### Search over biaxial strain in the (110) plane for a prescribed mean nearest-neighbour distance of Mn2AlGaGe2 (P4mm)

Calculations with MACE-MPA-0 in MACE 0.3.16 are carried out at several settings of biaxial strain in the (110) plane in order to determine where the mean nearest-neighbour distance of Mn2AlGaGe2 (P4mm) reaches 2.459 Å, within 0.002 Å. The set of admissible settings is restricted to -2.4, -1.6, -0.8 and 0 %.

The first run, at 0 %, gives 2.493 Å. At this stage the result is too high. It is known that stretching a crystal usually moves its atoms apart. The search therefore moves to -1.6 %, where the calculated value is 2.470 Å. A linear estimate based on the last two results places the target near -2.37 %. The run is made at the closest available setting, -2.4 %, and yields 2.459 Å. This is sufficiently close to 2.459 Å, and the search concludes at this point.